Which of 8 films that contain nitrogen has an ionisation energy of 5.5 eV, within 0.1 eV? Candidates are calculated one at a time with PBEsol in SIESTA. Structure relaxation was done separately, with r2SCAN. Earlier calculations give the band gap of each candidate:

```
candidate         crystal structure    film  band gap (eV)
InAlN2(11-20)                   R3m   5.0 Å          0.480
B2PN(11-20)                     R3m   7.2 Å          0.170
ScAlN2(010)                      Cm   5.1 Å          2.060
In5P3N2(11-20)                  R3m   3.9 Å          1.633
Al2In2P3N(11-20)               P3m1   3.8 Å          2.110
ScInN2(010)                  Pmc2_1  12.2 Å          1.218
InN(10-10)                 wurtzite   9.2 Å          0.447
Sc2AlIn3N6(010)                C2/m  14.4 Å          0.440
```

For films that contain nitrogen, the ionisation energy is mostly higher where the band gap is larger, according to earlier results. The next candidate is chosen on this basis.

Sc2AlIn3N6(010) comes first and gives 3.7 eV.

Since the value is too low, the next candidate is Al2In2P3N(11-20), whose band gap is larger (2.110 eV). Result: 5.5 eV.

This crystal is the one sought, and the search ends.